The question is which of 9 films with (100) faces has an electron affinity equal to 4.8 eV to within 0.1 eV. Candidates are calculated one after another with LDA, using CP2K. The crystal structures were relaxed beforehand with HSE06. Earlier calculations give the following values of band gap for the candidates.

| candidate | crystal structure | film | band gap (eV) |
|---|---|---|---|
| Bi2SO2(100) | Pnnm | 7.6 Å | 1.488 |
| AlAgHg2S4(100) | I-42m | 14.4 Å | 0.860 |
| Ga2In3P5(100) | I-4m2 | 4.0 Å | 1.338 |
| Zn4CdTeSe4(100) | Imm2 | 8.2 Å | 1.443 |
| Pb3O4(100) | Pbam | 13.6 Å | 1.341 |
| Mg2CdSeS2(100) | Cmc2_1 | 12.3 Å | 2.296 |
| Zn2GaNO2(100) | Cmc2_1 | 14.4 Å | 1.307 |
| ZnAlNO(100) | Pca2_1 | 5.5 Å | 2.097 |
| Cd2SiSnP4(100) | I-4 | 14.4 Å | 0.909 |

For films with (100) faces, earlier results indicate that band gap and electron affinity mostly move in opposite directions: a larger band gap goes with a smaller electron affinity. This relation is used to select candidates.

Starting with Pb3O4(100), the calculation yields an electron affinity of 5.2 eV.

Since the value exceeds the target, the search moves to a larger band gap. Bi2SO2(100), at 1.488 eV, gives 3.8 eV.

Since the value falls short of the target, the search moves to a smaller band gap. Zn4CdTeSe4(100), at 1.443 eV, gives 4.1 eV.

Outcome: no match. Expected range of band gap, derived from the results so far and the search rule: 1.341 eV to 1.443 eV. Untried candidates within this range: none. Closest computed value: 5.2 eV, for Pb3O4(100). Runs performed: three runs.